We look for the strain along [111] under uniaxial stress at which TaZn2 (cubic Laves) has a transverse strain of 0.114 %, within 0.020 %, using PBE in GPAW 26.7.0. The set of possible settings is limited to -1, -0.5, +0.5 and +1 %.

At +1 %, the first result is -0.243 %. So far the result is too low, and a crystal that is stretched in one direction usually shrinks across it. That points to -0.5 % as the next setting. It gives 0.126 %. That is close enough to the target of 0.114 %, and the search stops.